For MgGeN2 (P3m1), we looked for the share of Ge replaced by Si at which the volume per atom was 12.6 Å³, give or take 0.1 Å³. We ran PBE in SIESTA at one setting after another. We restricted ourselves to 0, 33.3, 66.7 and 100 %, because no calculations could be carried out at any other setting.

Our first run was at 33.3 %. It gave 12.1 Å³.

That was too low. To learn which way the value changed, we ran a second calculation at 66.7 %, which gave 11.7 Å³.

We had stepped the wrong way. A run on the other side, at 0 %, gave 12.6 Å³.

This met the target of 12.6 Å³ within the tolerance, so we stopped.